### Which of the crystals of space group P2_13 has the wanted mean nearest-neighbour distance

Using MACE-MPA-0 in MACE, we calculate the mean nearest-neighbour distance of candidates from a set of 9 crystals of space group P2_13, one at a time, until one lies within 0.01 Å of 2.79 Å.

For every candidate, the mean atomic mass is known beforehand and listed here.

```
candidate  mean atomic mass (u)
LaRhSi                    89.97
SiO2                      20.03
RuSi                      64.58
NiSbSe                    86.47
RhSn                     110.81
AlNi                      42.84
PtBiTe                   177.22
NiSbS                     70.84
PtGe                     133.86
```

The choice is guided by what earlier results show for crystals of space group P2_13: where the mean atomic mass is higher, the mean nearest-neighbour distance is mostly larger as well. For LaRhSi, the first crystal we try, the result is 2.62 Å. Too low. We pick PtGe, whose mean atomic mass is higher at 133.86 u, and obtain 2.59 Å. The result for PtGe breaks the rule of thumb, a reminder that the mean atomic mass is not the only factor. The search continues. To bring the result up, we choose PtBiTe, whose mean atomic mass of 177.22 u is higher. Its result is 2.79 Å. With this result, the crystal we were after has been found.